Picking one of the crystals that contain potassium by its elastic constant C11

The question was which of 9 crystals that contain potassium had an elastic constant C11 of 309.64 GPa, within 10.00 GPa. We calculated the elastic constant C11 one candidate at a time, with SevenNet-l3i5 in SevenNet.

Each candidate had a formation energy from previous calculations. These values are listed below.

```
candidate,structure,formation energy (eV/atom)
KLaIrO4,I4mm,-1.84
K2NbBiO6,Fm-3m,-1.75
K5AgSe3,P-62m,-0.90
KGdRu2O6,P4/mmm,-1.61
RbKZn2F6,P4/mmm,-2.59
KLaTi2O6,Fm-3m,-3.00
KBrO4,I4_1/a,-0.39
RbKNb2O6,P4/mmm,-2.39
KInSe2,R-3m,-0.87
```

We relied on a trend seen in crystals that contain potassium. Where the formation energy was higher, the elastic constant C11 was mostly lower. The next candidate was picked on that basis. A first calculation on K2NbBiO6 gave an elastic constant C11 of 283.43 GPa. Below the target. A crystal with a lower formation energy was needed. We took KLaIrO4 (−1.84 eV/atom), which gave 216.33 GPa. KLaIrO4 moved the result away from the target, contrary to the rule. Other things besides formation energy mattered. The search went on. Since the result lies below the target, the next candidate should have a lower formation energy. The choice is RbKZn2F6 (−2.59 eV/atom), giving 118.43 GPa. The value for RbKZn2F6 went the wrong way. Formation energy did not explain everything. We kept searching. As the result lies below the target, KLaTi2O6 is chosen next for its lower formation energy of −3.00 eV/atom. It yields 305.96 GPa. That was within the tolerance, so this crystal was the one sought. No more crystals were tried.